### The minimum direct gap of crystals that contain germanium and a search for a chosen value

Which of 11 crystals that contain germanium has a minimum direct gap of 0.418 eV, within 0.080 eV? To find out, we calculate the minimum direct gap with PBE in GPAW 26.7.0, one candidate at a time.

For each candidate, the mean nearest-neighbour distance is known from previous calculations. These values are collected here.

| candidate | structure | mean nearest-neighbour distance (Å) |
|---|---|---|
| Si2GeN4 | R3m | 1.864 |
| SiGePbO6 | P2 | 1.728 |
| ZrGeO3 | cubic perovskite | 2.230 |
| Mg4SiGe | R-3m | 2.759 |
| Ge3Sn3N8 | C2 | 1.912 |
| Sr2Ge | Pnma | 3.230 |
| ZrSiGe2O8 | Pmmm | 1.888 |
| LiAgGeS3 | P2_1 | 2.310 |
| Ge5SnN8 | I-4 | 1.880 |
| HfGePb2N4 | Cm | 2.030 |
| GeSnTeS | Cm | 2.676 |

For crystals that contain germanium, earlier results show that the mean nearest-neighbour distance and the minimum direct gap mostly move in opposite directions, so that a larger mean nearest-neighbour distance goes with a smaller minimum direct gap. We used this trend to pick the next candidate.

We start with ZrGeO3. Its minimum direct gap is 1.836 eV. That lies above the target, so we move to Sr2Ge, which has a larger mean nearest-neighbour distance of 3.230 Å. The calculation gives 0.395 eV. This crystal fulfils the target of 0.418 eV. It is the one we were looking for, found after two runs.